Selecting a crystal from crystals with the cubic perovskite structure by its elastic constant C11

The question in this part is which of 11 crystals with the cubic perovskite structure has an elastic constant C11 of 340.4 GPa, within 10.0 GPa, where the elastic constant C11 is calculated for one candidate at a time with MACE-MPA-0 in MACE 0.3.16. From earlier calculations, the volume per atom is available for every candidate, as shown in the following table.

| candidate | volume per atom (Å³) |
|---|---|
| MgTiO3 | 11.4 |
| SrHfSe3 | 28.0 |
| CsSbO3 | 14.7 |
| SrTaO3 | 13.4 |
| YAlO3 | 10.2 |
| BaTaO3 | 14.1 |
| CsSnBr3 | 40.8 |
| YTiO3 | 11.8 |
| CsMnF3 | 17.1 |
| TiBiO3 | 12.5 |
| MgSnO3 | 13.0 |

Earlier results for crystals with the cubic perovskite structure show that those with a larger volume per atom mostly have a lower elastic constant C11, and this trend was used to guide the choice of candidates.

I started with MgTiO3, and its elastic constant C11 comes out as 317.7 GPa.

Because the last result is too low, YAlO3 was taken next, as its volume per atom of 10.2 Å³ is smaller, and the calculation gives 346.3 GPa.

This meets the target of 340.4 GPa within the tolerance, so the search ends with this crystal after two runs.